Matching a wanted mean nearest-neighbour distance for LiAlO2 (P4_12_12) by adjusting the share of Li replaced by Na

The task is to find the share of Li replaced by Na that puts the mean nearest-neighbour distance of LiAlO2 (P4_12_12) at 1.8088 Å, with a tolerance of 0.0040 Å. We calculate with PBEsol, using VASP 6.6.1. The available settings are 0, 25, 50, 75 and 100 %. There are no runs at any other setting.

Starting point: 75 %, which gives 1.8688 Å.

100 % next, since the result is too high and a single run shows no direction. It gives 1.8965 Å.

A linear estimate from the last two runs gives about 21 %. The closest available setting is 25 %, and it gives 1.8308 Å.

The last step helped but fell short, so 0 % next. It gives 1.8071 Å.

This lies within the tolerance of the target, and the search is done.

Exactly 1.8088 Å lies at about 1.8 %, interpolated between runs.

The table below repeats each run from the text above, in chronological order.

| share replaced (%) | mean nearest-neighbour distance (Å) |
|---|---|
| 75 | 1.8688 |
| 100 | 1.8965 |
| 25 | 1.8308 |
| 0 | 1.8071 |